This search concerns 11 crystals that contain scandium, of which one with a Debye temperature within 20.0 K of 213.9 K is to be found. Each candidate is evaluated separately in the unnamed code with PBE. The table below lists the candidates together with their mean atomic mass, which is available beforehand.

| candidate | mean atomic mass (u) |
|---|---|
| YSc3InN5 (R3m) | 41 |
| ScGaAu2S4 (P-3m1) | 80 |
| YSc4N5 (C2/m) | 34 |
| Y2Sc3In3N8 (Pmm2) | 48 |
| Y2ScAlO6 (R3) | 35 |
| ScGaN2 (R-3m) | 36 |
| Sc2Si2O7 (C2/m) | 23 |
| YSc4AlN6 (C2/m) | 32 |
| Sc3In2N5 (R-3m) | 43 |
| Y2ScAlN4 (P-42m) | 38 |
| ScIn5N6 (Pmm2) | 59 |

For crystals that contain scandium, earlier results indicate that the Debye temperature is mostly lower where the mean atomic mass is higher. The candidates are chosen on this basis. A first calculation for Y2Sc3In3N8 gave a Debye temperature of 577.9 K. To bring the value down, the search moved to a higher mean atomic mass: ScGaAu2S4, with 80 u, gave 222.3 K. The result lies within the tolerance, and the crystal is taken as the one that was looked for.